# Elastic constant C13 across crystals of two elements: search for a target value

We search 10 crystals of two elements for an elastic constant C13 of 191.80 GPa, within 7.00 GPa, running PBEsol in the unnamed code on a single candidate at each step.

From earlier calculations, the volume per atom of every candidate is already known:

| candidate | volume per atom (Å³) |
|---|---|
| CuIr3 (P-6m2) | 13.58 |
| Sc6O (P-31m) | 20.14 |
| NbP (WC type) | 15.59 |
| Gd2C (R-3m) | 22.66 |
| Ti5Ni3 (P4/mmm) | 13.92 |
| AuPt (P4/mmm) | 15.96 |
| Zr3Mo2 (R-3m) | 18.97 |
| Al2Mo (P6/mmm) | 14.85 |
| Zr5Sn3 (P6_3/mcm) | 22.09 |
| NbIr (P4/mmm) | 15.57 |

Earlier results for crystals of two elements show that those with a larger volume per atom mostly have a lower elastic constant C13. This guides the choice of the next candidate.

For the first candidate, Gd2C, the calculation yields an elastic constant C13 of 21.14 GPa.

The result lies below the target. We move to a smaller volume per atom and take Al2Mo (14.85 Å³), which yields 79.80 GPa.

Too low, so we turn to CuIr3, whose volume per atom of 13.58 Å³ is smaller. It gives 193.78 GPa.

This crystal is the one the search looks for, so the search ends here.